We search for the shear strain between [001] and [110] that sets the band gap of InP (zinc blende) to 0.498 eV within 0.010 eV. Each run uses PBEsol in Elk 10.4.9. Structural relaxation preceded these calculations and used HSE06. Calculations are available only at 0, +2.25, +4.5 and +6.75 %.

The first run, at +4.5 %, gives 0.345 eV. The result lies below the target. A second run at +2.25 % is needed to find the direction. It yields 0.428 eV. A straight line through the last two runs reaches the target near +0.4 %. The nearest available setting is 0 %. It gives 0.503 eV. With this result inside the tolerance, the search stops.